Here we look for a crystal with an electron affinity of 4.01 eV, within 0.04 eV, among 13 films with (010) faces. One candidate at a time is calculated with PBEsol using GPAW. From earlier calculations we already know the band gap of each candidate. The table lists them.

| candidate | crystal structure | film | band gap (eV) |
|---|---|---|---|
| InTe(010) | C2/m | 4.5 Å | 0.76 |
| BaAg2SnSe4(010) | I222 | 3.7 Å | 1.82 |
| AlB2N3(010) | Cc | 4.0 Å | 2.50 |
| LiC(010) | Immm | 21.7 Å | 2.55 |
| Cd2SnO4(010) | Pbam | 5.0 Å | 0.95 |
| Ga4SbAs3(010) | Cm | 4.1 Å | 1.60 |
| CuBiS2(010) | Pnma | 5.8 Å | 0.80 |
| Ge2TeS(010) | Cm | 8.0 Å | 0.73 |
| AlGaIn2As4(010) | Cm | 8.3 Å | 1.04 |
| AlIn3As2P2(010) | Cm | 10.4 Å | 0.87 |
| TaAlO4(010) | Pbcn | 11.3 Å | 3.32 |
| MgSiN2(010) | Pna2_1 | 9.7 Å | 2.96 |
| Ga3InP4(010) | Cm | 3.9 Å | 1.85 |

Since earlier results for films with (010) faces show that a larger band gap mostly comes with a smaller electron affinity, the band gap gives us a hint about where to look.

To start, we calculate CuBiS2(010) and obtain 4.26 eV. That is too high, so next is a crystal with a larger band gap: Cd2SnO4(010), at 0.95 eV. It gives 4.77 eV. Contrary to expectation, Cd2SnO4(010) moved the result away from the target. The band gap alone does not decide the outcome, and the search goes on. Because the result is too high, we choose AlB2N3(010), whose band gap of 2.50 eV is larger. Its result is 3.39 eV. A straight line through the last two results puts the target at a band gap of about 1.80 eV. Among the crystals left, BaAg2SnSe4(010) comes nearest (1.82 eV), and it gives 3.86 eV. Next, we draw a straight line through the last two results. It meets the target near a band gap of 1.60 eV, so we take Ga4SbAs3(010), the closest remaining candidate at 1.60 eV, and get 3.80 eV. The result for Ga4SbAs3(010) moved away from the target, against the rule of thumb. So band gap is not all that counts, and the search continues. Because the result is too low, we choose AlGaIn2As4(010), whose band gap of 1.04 eV is smaller. Its result is 4.03 eV. Here we have found the crystal we wanted, after six runs.